Finding the biaxial strain in the (010) plane that gives Cu5AuSn6 (C2/m) a chosen mean nearest-neighbour distance

At which biaxial strain in the (010) plane does Cu5AuSn6 (C2/m) reach a mean nearest-neighbour distance of 2.622 Å, within 0.004 Å? We answer this with PET-OMat-S calculations in UPET. The available settings are -3, -1.5, 0, +1.5 and +3 %, and runs are limited to these.

The first run, at 0 %, gives 2.642 Å. It is known that stretching a crystal usually moves its atoms apart. As the current value is too high, the search moves to -3 % and obtains 2.601 Å. From a straight line through the two latest results, the target should lie near -1.5 %. The closest setting, -1.5 %, gives 2.621 Å. This lies within the tolerance of the target, so the search ends after three runs.

Each of the runs just described is listed below, in the order in which it was made.

```
strain (%),mean nearest-neighbour distance (Å)
0,2.642
-3,2.601
-1.5,2.621
```